Which of 9 films with (11-20) faces that contain fluorine has a band gap of 0.83 eV, within 0.20 eV? We answer this by calculating the band gap of one candidate after another with PBE in GPAW 26.7.0. For each candidate, the mean nearest-neighbour distance from earlier calculations is given below.

| candidate | crystal structure | film | mean nearest-neighbour distance (Å) |
|---|---|---|---|
| Sr2NF(11-20) | R-3m | 3.8 Å | 2.36 |
| YAgF4(11-20) | R-3m | 6.0 Å | 2.20 |
| BaSnF6(11-20) | R-3 | 3.8 Å | 2.08 |
| BaGeF6(11-20) | R-3m | 11.2 Å | 1.96 |
| Pb2PF(11-20) | R-3m | 8.3 Å | 2.51 |
| BaCeO2F2(11-20) | R3m | 4.1 Å | 2.26 |
| Cs2IF(11-20) | R-3m | 7.2 Å | 3.15 |
| BaCaF4(11-20) | R-3m | 4.2 Å | 2.33 |
| Sr2ClF3(11-20) | R3m | 6.3 Å | 2.45 |

For films with (11-20) faces that contain fluorine, earlier results indicate that the band gap is mostly smaller where the mean nearest-neighbour distance is larger. This trend guides the search.

1. The first candidate is BaSnF6(11-20), with a calculated band gap of 5.54 eV.
2. Since the result exceeds the target, the next candidate has a larger mean nearest-neighbour distance. This is Pb2PF(11-20) (2.51 Å), which gives 0.42 eV.
3. A straight line through the two most recent results meets the target at a mean nearest-neighbour distance near 2.48 Å. The nearest remaining candidate, Sr2ClF3(11-20) with 2.45 Å, gives 4.73 eV.

The search ended without a match. The results so far and the rule that guided the search place the wanted crystal at a mean nearest-neighbour distance between 2.45 Å and 2.51 Å, but none of the untried candidates falls in that range. The closest value came from Pb2PF(11-20), at 0.42 eV.